We look for the thickness of a film with (100) faces that brings the density of states near the Fermi level of MoP2 (C2/m) to 0.65 states/eV per atom (tolerance 0.02 states/eV per atom), using PBE in Quantum ESPRESSO. Runs are possible only at 3.7, 7.4, 11.1 and 14.9 Å.

The first run, at 14.9 Å, gives 0.35 states/eV per atom. The opening run takes an extreme setting. Its value comes out too low, so only the settings on one side stay in play. Next is 7.4 Å, which gives 0.47 states/eV per atom.

The step moves toward the target but stops short, so we go further, to 3.7 Å, and obtain 0.66 states/eV per atom. The result is close enough to the target of 0.65 states/eV per atom. The search stops here.